For TaNbC2 (C2/m), the share of Ta replaced by V is varied until the formation energy reaches −0.6719 eV/atom within 0.0060 eV/atom. All runs use PBEsol in Quantum ESPRESSO. Runs are available only at the following settings: 0, 33.3, 66.7 and 100 %.

Starting at 33.3 %, the run returns −0.6221 eV/atom. Too high, but a single run cannot show which way to move. The second run, at 100 %, yields −0.5458 eV/atom.

The last step increased the distance to the target. Switching sides to 0 % gives −0.6738 eV/atom. With this result inside the tolerance, the workflow finishes after three runs.